The question is which biaxial strain in the (110) plane gives SiGe (zinc blende) a minimum direct gap of 1.28 eV, to within 0.04 eV, and it is answered by PBEsol calculations in GPAW 26.7.0. Calculations are available only at -1.6, -0.8, 0, +0.8 and +1.6 %, so the answer has to be chosen from among these settings.

The first run, at 0 %, gives 1.58 eV. That lies above the target. To learn which way to move, we add a run at -1.6 %, which gives 1.65 eV. The direction was wrong. Going to the other side, to +0.8 %, yields 1.37 eV. The linear estimate from the last two runs is about +1.57 %, so the next run is at the nearest available setting, +1.6 %. It gives 1.16 eV. Although 1.28 eV falls between the results for the neighbouring settings +0.8 % and +1.6 %, neither of them comes within the tolerance, so the search ends without a match. Of the two, +0.8 % comes closest with 1.37 eV, and interpolating linearly between them puts the target near +1.14 %.